Which of 12 crystals of four elements has a mean nearest-neighbour distance of 2.7479 Å, within 0.0300 Å? I calculate the mean nearest-neighbour distance with PBEsol in VASP 6.6.1, one candidate at a time.

For all candidates, the mean atomic mass is known in advance:

```
candidate            mean atomic mass (u)
Al2Ga6SbAs7 (P3m1)                  69.91
Cs2CaV4O12 (P4/mmm)                 36.93
SrZrAl2O6 (P4/mmm)                  32.88
BaCuSnSe4 (I4mm)                    90.78
Ga4Sb2AsP (I-42m)                   78.54
Cd2SnSeS2 (Imm2)                    81.10
HfVSiC (P4/mmm)                     67.38
V2SbAsO8 (P1)                       35.55
BiSb3Te4Se2 (Imm2)                 124.26
MnFeCo3Ni3 (R-3m)                   57.96
AlGa2In2N5 (Imm2)                   46.61
Ba3Ti2TaO9 (P4/mmm)                 55.51
```

I chose candidates with this in mind: among crystals of four elements, earlier results show that the mean nearest-neighbour distance is mostly larger where the mean atomic mass is higher.

1. I start with Ba3Ti2TaO9, whose mean nearest-neighbour distance comes out at 2.1451 Å.
2. Since the value is below the target, I choose BaCuSnSe4, whose mean atomic mass is higher at 90.78 u. Its result is 2.7498 Å.

It matches the target of 2.7479 Å, so the search ends with this crystal.